## Which of the crystals of the Cu3Au type reaches a given density

Which of 12 crystals of the Cu3Au type has a density of 16.177 g/cm³, within 0.500 g/cm³? This is answered by calculating the density of one candidate at a time, with EAM in LAMMPS 22 Jul 2025.

The table below lists the mean atomic mass of each candidate, which was known before the search began.

| candidate | mean atomic mass (u) |
|---|---|
| Cu3Pd | 74.3 |
| CoPt3 | 161.0 |
| Al3Au | 69.5 |
| Au3Pb | 199.5 |
| FePt3 | 160.3 |
| Ag3Au | 130.1 |
| Al3Pb | 72.0 |
| FePd3 | 93.8 |
| Ag3Pd | 107.5 |
| NiAg3 | 95.6 |
| NiCu3 | 62.3 |
| Au3Pd | 174.3 |

Earlier results for crystals of the Cu3Au type show that those with a higher mean atomic mass mostly have a higher density. This guides the choice of candidates.

The search starts with FePd3, whose density turns out to be 11.097 g/cm³. That is below the target. The next candidate therefore has a higher mean atomic mass: Ag3Au, at 130.1 u, which gives 12.853 g/cm³. A linear estimate from the last two results places the target near a mean atomic mass of 198.8 u. The closest remaining candidate is Au3Pb, at 199.5 u. It gives 16.511 g/cm³. With this result the search is complete. It took three runs in total.